Goal: find, among 11 crystals of space group Cm that contain phosphorus, a crystal with a formation energy of -0.383 eV/atom, within 0.030 eV/atom. We run PBE+D3(BJ) in GPAW on one candidate at a time.

Let's start from what we have: the mean nearest-neighbour distance of every candidate, known from earlier calculations.

```
candidate    mean nearest-neighbour distance (Å)
AlB5PN5                                   1.5204
V2AsPS6                                   2.2330
SiGe5P6                                   2.3443
InB5PN5                                   1.5480
Ta2AsPS6                                  2.2430
Si3Ge3As2P4                               2.3295
AsPI4N2                                   2.0857
AsPTeSe2                                  2.5172
Sb2AsPS6                                  2.3377
SiGeP2                                    2.3095
Ga3SbAsP                                  2.4408
```

In crystals of space group Cm that contain phosphorus, the trend from earlier results is that the formation energy is mostly higher where the mean nearest-neighbour distance is larger. We'll let that guide the choice.

Our first calculation is for Si3Ge3As2P4, and it gives -0.054 eV/atom. Since the result is above the target, we pick AsPI4N2 with its smaller mean nearest-neighbour distance of 2.0857 Å. That gives -0.055 eV/atom. The value being too high, the search turns to InB5PN5, which has a smaller mean nearest-neighbour distance (1.5480 Å). Its calculated value is -0.804 eV/atom. Think of it as a window on mean nearest-neighbour distance, from 1.5480 Å up to 2.0857 Å. The results so far, together with the rule behind the search, say the crystal for -0.383 eV/atom belongs in there. No candidate we still have untried is inside the window. AsPI4N2 is the closest, with -0.055 eV/atom.